We sought the crystal among 10 single layers whose ionisation energy is 5.97 eV, within 0.04 eV. The ionisation energy was calculated for one candidate at a time with r2SCAN in GPAW 26.7.0. Before these calculations, the structures were relaxed with r2SCAN+rVV10, which is a different method. For each candidate, the band gap has been calculated previously. The values are collected below.

| candidate | band gap (eV) |
|---|---|
| BN | 5.242 |
| PtTeSe | 0.655 |
| HfSnO3 | 3.940 |
| CdI2 | 2.916 |
| MoTe2 | 1.160 |
| WS2 | 1.967 |
| Ge4TeSe3 | 1.333 |
| SnPS3 | 1.899 |
| SiC | 2.900 |
| Ag2WSe4 | 1.307 |

The search is guided by a trend seen in earlier results for single layers. In these, a larger band gap is mostly accompanied by a higher ionisation energy. CdI2 was calculated first and gave an ionisation energy of 6.63 eV. The value was too high. The next candidate, Ag2WSe4, has a smaller band gap of 1.307 eV, and it gave 5.29 eV. From the last two results, a linear estimate puts the target at a band gap of roughly 2.124 eV. Among those left, WS2 is nearest with 1.967 eV. It yielded 5.94 eV. It is therefore the crystal that was looked for. The search required three runs.